## Matching a prescribed band gap within a set of crystals that contain cadmium

One at a time, 11 crystals that contain cadmium are calculated with LDA in SIESTA until one gives a band gap of 1.41 eV within 0.07 eV. Geometry relaxation had been carried out with r2SCAN before these calculations.

The table below lists the known mean atomic mass of every candidate.

| candidate | mean atomic mass (u) |
|---|---|
| ZnCd3HgSe5 (Cm) | 100 |
| Zn2Cd2SeS3 (P3m1) | 66 |
| Mg6CdO7 (I4/mmm) | 26 |
| ZnCdTe2 (P3m1) | 108 |
| Cd2SeS (P3m1) | 84 |
| CdGe2SnO7 (C2) | 44 |
| Sr2CdWO6 (Fm-3m) | 57 |
| ZnIn4CdO8 (F-43m) | 55 |
| CdSnO3 (R32) | 56 |
| CdHgTeSe (R3m) | 130 |
| CdO2 (Pa-3) | 48 |

Earlier results for crystals that contain cadmium indicate that those with a higher mean atomic mass mostly have a smaller band gap, which is used to guide the search.

1. The first candidate, Cd2SeS, gives a band gap of 0.55 eV.
2. Since the value is too low, ZnIn4CdO8 is tried next, having a lower mean atomic mass of 55 u. It yields 1.05 eV.
3. A straight line through the last two results puts the target at a mean atomic mass of about 34 u. Closest among those left is Mg6CdO7 (26 u), which gives 1.45 eV.

This identifies the crystal sought, which concludes the search.